**How the share of Ta replaced by Sn sets the lattice parameter c of Ta2O5 (Cmmm)**

The question is simple: for which share of Ta replaced by Sn does the lattice parameter c of Ta2O5 (Cmmm) come to 3.8840 Å, within a margin of 0.0010 Å? Calculations with r2SCAN in the unnamed plane-wave code supply the answer. Any answer has to come from a short list, since runs are available at 0, 8.33, 12.5 and 25 % and nowhere in between.

We begin at 8.33 %, which yields 3.8662 Å. The result lies below the target. To learn which way to move, we need a second point, so the next run is at 12.5 %. It comes out at 3.8678 Å. That moved in the right direction but fell short, so we go further, to 25 %, and get 3.8846 Å. That lies within the tolerance, and no further runs are needed.